This search looks for a maximum atomic spin moment of 1.5 μB, within 0.1 μB, among 15 films with (110) faces, calculating one candidate at a time with BLYP in SIESTA 5.4.2. The geometries used here were relaxed with PBEsol in an earlier step. For each candidate, the density of states near the Fermi level from earlier calculations is as follows:

```
candidate       crystal structure                    film  DOS within 0.2 eV of the Fermi level (states/eV per atom)
FeCoSi(110)                     –  8 Å, Fe at the surface                                                        0.9
Mn2CoNi(110)               P4/mmm                   4.0 Å                                                        1.3
FeCo2NiB2(110)               Fmm2                   3.6 Å                                                        1.0
V2MnFe(110)                P4/mmm                   8.0 Å                                                        0.9
AlFe2Co(110)               P4/mmm                   7.7 Å                                                        1.0
MnCoNiPd(110)                Pmm2                   4.2 Å                                                        1.1
TiFeSb(110)          half-Heusler                   4.2 Å                                                        0.8
CoCu3(110)                   Pmmm                   6.1 Å                                                        0.8
NiMoSi(110)          half-Heusler                   5.9 Å                                                        0.8
Ti2Co(110)                 I4/mmm                  10.4 Å                                                        1.2
MnFe3NiPt(110)               P4mm                   5.4 Å                                                        1.2
Fe3Si(110)                  Fm-3m                   3.9 Å                                                        1.1
FeNi2Pt(110)                 Imma                   4.2 Å                                                        1.1
FePd(110)                  P4/mmm                   3.8 Å                                                        1.0
TiCu2Au(110)               P4/mmm                   8.9 Å                                                        0.9
```

The choice draws on earlier results for films with (110) faces: there, a higher density of states near the Fermi level usually comes with a larger maximum atomic spin moment.

The search starts with MnCoNiPd(110), which gives 3.7 μB.

Since the result lies above the target, CoCu3(110) comes next, with a lower density of states near the Fermi level of 0.8 states/eV per atom. Its value is 1.5 μB.

This crystal is the one sought, and the search ends.